Calculations with rev-vdW-DF2, performed in VASP, are used to locate the biaxial strain in the (001) plane at which PtSn3Se8 (C2/m) has a mean nearest-neighbour distance of 2.6216 Å, within 0.0005 Å. Within this study, a crystal can be computed at -1, -0.5, 0, +0.5 and +1 % only.

The search begins at 0 %, where the result is 2.6175 Å.

It is well established that stretching a crystal usually moves its atoms apart. As the current result was too low, the setting +1 % was the sensible next choice, and it returned 2.6216 Å. This meets the target within the tolerance, and two runs were needed in all.